For Ga2Au (antifluorite), I want the share of Ga replaced by Al that puts the transverse speed of sound at 0.63 km/s, within 0.05 km/s. The runs use SevenNet-l3i5 in SevenNet. My calculations cover 0, 25, 62.5, 87.5 and 100 % and nothing else.

At 62.5 %, the first result is 1.22 km/s. The result lies above the target, but the direction is not yet clear from one run, so I try 87.5 %. That gives 1.53 km/s. From a straight line through the last two points, the target should lie at about 15 %. The closest setting I can use is 25 %, and it gives 0.84 km/s. The last two runs, joined by a straight line, point to about 6 %. I take 0 % as the nearest setting and obtain 0.66 km/s. This meets the target: at 0 % the value is 0.66 km/s, after four runs.